Dependence of the minimum direct gap of SrZrO3 (Imma) on biaxial strain in the (001) plane

A search was made for the biaxial strain in the (001) plane that brought the minimum direct gap of SrZrO3 (Imma) to 3.566 eV, within 0.005 eV, using calculations with PBEsol in VASP. Structural relaxation had been carried out separately, with PBE, prior to these calculations. No settings other than -2.4, -1.6, -0.8 and 0 % could be used for the runs.

The first run, at 0 %, gave 3.616 eV. Because the opening run sat at an extreme of the range and its result exceeded the target, the search continued from the one side left open. Setting −0.8 % was tried next and yielded 3.601 eV. Drawing a straight line through the two most recent results gave an estimate of about −2.67 %. At −2.4 %, the nearest setting available, the value was 3.517 eV. A straight line through the last two results reached the target at about −1.47 %. The nearest available setting was −1.6 %, which gave 3.567 eV. This met the target of 3.566 eV within the tolerance, and no further runs were made.